Here the question is which of 8 crystals that contain silicon reaches a band gap of 3.1 eV, give or take 0.2 eV. The band gap is computed for one candidate at a time, with mBJ in VASP. The crystal structures used here had been relaxed beforehand with PBE. The following table lists the candidates together with their known mean atomic mass.

| candidate | mean atomic mass (u) |
|---|---|
| TiSiPb2O6 (P4/mmm) | 58.63 |
| Si2GeSnO8 (P1) | 31.29 |
| Cd3SiO5 (P4/nmm) | 49.48 |
| Si3Ge4Sn (Amm2) | 61.69 |
| SiO2 (P3_121) | 20.03 |
| Zr2HfSiO8 (I-4) | 43.08 |
| SiCO4 (Cc) | 17.35 |
| MgZnSi2O6 (R3) | 24.18 |

Among crystals that contain silicon, a higher mean atomic mass has mostly gone with a smaller band gap in earlier results. This guides which candidate to try next.

First, MgZnSi2O6 is calculated, with a result of 6.3 eV. The result lies above the target, so we pick Zr2HfSiO8, whose mean atomic mass of 43.08 u is higher. Its result is 5.1 eV. The value is too high. TiSiPb2O6, whose mean atomic mass is higher at 58.63 u, comes next and gives 1.9 eV. A linear estimate from the last two results places the target near a mean atomic mass of 52.80 u. The nearest remaining candidate is Cd3SiO5 (49.48 u), which yields 2.8 eV. The outcome of this search is negative. Based on the results in hand and on the rule that steered the choice of candidates, we expected the right crystal to have a mean atomic mass somewhere between 43.08 u and 49.48 u. The remaining candidates all lie outside that range, so no further run was set up. Of the crystals computed, Cd3SiO5 gave the nearest value, 2.8 eV.